**Determination of the biaxial strain in the (010) plane required for a target strain normal to the plane in Ti2NiPtSi2 (Pmn2_1)**

The aim was to identify the biaxial strain in the (010) plane at which Ti2NiPtSi2 (Pmn2_1) has a strain normal to the plane of −0.9 %, within 0.2 %. To this end, SevenNet-l3i5 calculations were carried out with SevenNet 0.13.0. The search is limited to the values -1.5, -0.75, +0.75 and +1.5 %, at which calculations can be performed.

At +1.5 %, a value of −1.6 % was obtained.

The value obtained so far was too low. Since a crystal that is stretched in a plane usually gets thinner across it, the search moved to −0.75 %, which gave 0.9 %.

The target is reached at about +0.87 % according to a straight line through the last two results. At +0.75 %, the closest available setting, −0.8 % was found.

Agreement within the tolerance was thereby reached after three runs, and the search was ended.